### A search among crystals that contain scandium for a prescribed effective electron mass

Among 11 crystals that contain scandium, one with an effective electron mass within 0.1 mₑ of 2.5 mₑ is sought. Calculations are performed with PBE in VASP 6.6.1 for a single candidate at a time. The table below lists the band gap of the candidates, taken from earlier calculations.

```
candidate      structure  band gap (eV)
Sc2Zn2O5        P6_3/mmc            2.5
ScAl2N3            I-4m2            2.4
YScAlN3               Pm            0.7
Sr2ScSbO6           I4/m            3.4
ScSnSe2I           I-4m2            0.7
ScB3N4             P-43m            2.9
Y3ScAl6In2N12       P31m            1.8
CaLaScO4            I4mm            3.5
KScHg2F8              Cm            2.0
LaScTaNbO8           I-4            3.6
ScAlIn2N4           Fmmm            0.9
```

For crystals that contain scandium, earlier results indicate that the effective electron mass is mostly larger where the band gap is larger. This trend is used to choose the next candidate.

The first calculation, for Sr2ScSbO6, gives 0.6 mₑ. The value is below the target. A larger band gap is therefore sought, and LaScTaNbO8 (3.6 eV) is calculated next, giving 2.6 mₑ. This crystal therefore meets the target of 2.5 mₑ, and the search concludes after two runs.